The task is to find the pressure at which the minimum optical phonon frequency of Pd3Se2 (R32) reaches 133 cm⁻¹, within 1 cm⁻¹. This is determined by calculations with PBEsol in the unnamed code. Runs are limited to 0, 2.5, 5, 7.5 and 10 GPa.

At 0 GPa, the calculated value is 121 cm⁻¹.

Because the first run was made at an end setting and gave a value below the target, the search can continue on one side only. The next run uses 5 GPa and gives 128 cm⁻¹.

The linear estimate is 8.6 GPa. The next run is therefore at 7.5 GPa, and it gives 131 cm⁻¹.

A linear estimate from the last two points puts the target near 9.2 GPa. The run at 10 GPa, the closest available setting, gives 134 cm⁻¹.

This is within the tolerance, and the search ends.